# Selection of a crystal by bulk modulus from crystals of space group Cm

We screen 8 crystals of space group Cm for a bulk modulus of 42 GPa, within 4 GPa, calculating one candidate after another with SevenNet-0 in SevenNet 0.13.0. The table lists the volume per atom of the candidates, taken from earlier calculations.

```
candidate   volume per atom (Å³)
Co2SbAs                   15.482
Fe2CoNiB2                  8.882
MgZn6CdO8                 12.908
Ge3SnTe3Se                28.644
LaScTa2O8                 13.881
AsP2N5                    10.347
Al3Co2Ag                  13.626
Si6Ge3C                   19.058
```

In crystals of space group Cm, earlier results link a larger volume per atom mostly to a lower bulk modulus. This trend guides which candidate comes next. We start with LaScTa2O8, which gives 88 GPa. The value is above the target. A candidate with a larger volume per atom, Si6Ge3C at 19.058 Å³, gives 77 GPa. Too high, so we move to a larger volume per atom: Ge3SnTe3Se, with 28.644 Å³, gives 30 GPa. Of the values computed in three runs, the one for Ge3SnTe3Se (30 GPa) came closest. By those results and the search rule, the wanted crystal should have a volume per atom between 19.058 Å³ and 28.644 Å³. No untried candidate falls there, so the search ends without a result.